Target: electron affinity of 2.717 eV for BN (wurtzite), within 0.002 eV. Setting to vary: thickness of a film with (10-10) faces. Calculations with PBEsol in GPAW. Settings are limited to 6.6, 8.8, 11 and 13.2 Å. Other values cannot be run.

Started at 8.8 Å. Result: 2.707 eV. Value too low so far. Direction unknown, so tried 13.2 Å. Got 2.718 eV. The result is within the tolerance. The search is finished after two runs.